How to pick, from crystals of three elements, a crystal with a given Young's modulus

This search asks which of 14 crystals of three elements reaches a Young's modulus of 84 GPa, with a tolerance of 2 GPa. The calculations use Stillinger-Weber in LAMMPS and treat the candidates one by one.

Before we start, it helps to look at what earlier calculations tell us. The following table gives the mean nearest-neighbour distance for each candidate.

| candidate | mean nearest-neighbour distance (Å) |
|---|---|
| Zn5Te2Se3 (Imm2) | 2.50 |
| Cd4TeSe3 (Pmm2) | 2.64 |
| ZnCdTe2 (R3m) | 2.68 |
| Cd7Se2S5 (I-4m2) | 2.54 |
| Hg4Te3Se (Cm) | 2.72 |
| Hg4Te3Se (Pmm2) | 2.72 |
| Cd4Te3S (Pmm2) | 2.67 |
| Hg3SeS2 (Cc) | 2.55 |
| Zn4SeS3 (P-43m) | 2.37 |
| Cd4HgSe5 (P6_3mc) | 2.62 |
| Hg5SeS4 (I-4m2) | 2.55 |
| Hg5Te3Se2 (R3m) | 2.70 |
| Cd5Te2S3 (I-4m2) | 2.62 |
| Cd4Te3Se (Pmm2) | 2.72 |

Earlier work on crystals of three elements shows a trend that helps here, since a larger mean nearest-neighbour distance tends to come with a lower Young's modulus. Following this trend, we can pick the next candidate more sensibly.

For Cd4TeSe3, the first candidate, the result is 70 GPa. This is too low, so we next try a crystal with a smaller mean nearest-neighbour distance: Hg3SeS2, whose mean nearest-neighbour distance is 2.55 Å. It gives 60 GPa. With Hg3SeS2, the value went the wrong way, so the mean nearest-neighbour distance cannot be the only thing that counts. The search goes on. To bring the value up toward the target, we pick a crystal with a smaller mean nearest-neighbour distance, namely Zn4SeS3 with 2.37 Å. It yields 84 GPa. So this is the crystal we were looking for, with a result close enough to 84 GPa. The search took three runs.